This section determines which strain along [100] under uniaxial stress brings the volume per atom of Si3Ge (C2/m) to 20.467 Å³ within 0.020 Å³, using Tersoff in LAMMPS. Calculations are available only at -1.5, -0.75, 0, +0.75 and +1.5 %.

The first run, at 0 %, gives 20.638 Å³.

So far the value is too high. It is known that stretching a crystal usually gives it more volume. The next run accordingly used -1.5 % and obtained 20.460 Å³. The result is close enough to 20.467 Å³ to lie within the tolerance, so the search stops here.